To find the biaxial strain in the (001) plane at which SrMnO3 (C222_1) has a mean nearest-neighbour distance of 2.0270 Å (within 0.0007 Å), I ran SevenNet-l3i5+D3(BJ) calculations in SevenNet 0.13.0. Only -1.5, 0, +1.5 and +3 % are available as settings for the runs.

At +1.5 %, the first calculation gives 2.0372 Å.
So far the value is too high. The next setting follows from the fact that stretching a crystal usually moves its atoms apart, which points to 0 %. Its result is 2.0324 Å.
Linearly, the last two runs point to about -1.7 %. The nearest setting is -1.5 %, and the calculation there gives 2.0274 Å.
The value is acceptably close to 2.0270 Å, so no further runs are needed.